Calculations with r2SCAN in the unnamed plane-wave code were used to find the biaxial strain in the (001) plane at which the volume per atom of Cd5Hg2Te6Se (Imm2) is 34.54 Å³, within 0.03 Å³. The setting can only take the values 0, +1, +2 and +3 %.

First run, at +3 %: 34.87 Å³. The value so far is too high. Since stretching a crystal usually gives it more volume, the next setting to try is +1 %, which gives 34.54 Å³. Within tolerance. The answer is +1 %, with 34.54 Å³ (two runs in total).